This entry records a search for the pressure at which Si3C (P-4m2) has a volume per atom of 14.546 Å³, to within 0.050 Å³. All runs use PBE in the unnamed code. It should be recorded that runs were possible at 0, 3, 6 and 9 GPa and at no other settings.

The initial run at 0 GPa returned 14.872 Å³. Since the value so far is too high and pressure lowers the volume per atom, the search continued with 6 GPa. This run gave 14.225 Å³. The last two results, joined by a straight line, indicate roughly 3.0 GPa. At 3 GPa, the closest setting, the result was 14.531 Å³. The result agrees with the target of 14.546 Å³ within the tolerance, so no further runs are needed. The search took three runs.